For YAlO3 (R-3c), we look for the biaxial strain in the (0001) plane that brings the mean nearest-neighbour distance to 1.983 Å, within 0.001 Å. Each setting is calculated with MACE-MPA-0, using MACE. The calculations are limited to -0.5, 0, +0.5 and +1 %, and no other settings are possible.

Starting at 0 %, the value comes out as 1.977 Å. So far the result is too low. From physics we know that stretching a crystal usually moves its atoms apart. Following that, the next run is at +0.5 %, which gives 1.983 Å. Since this lies within the tolerance, the setting is accepted and the search ends.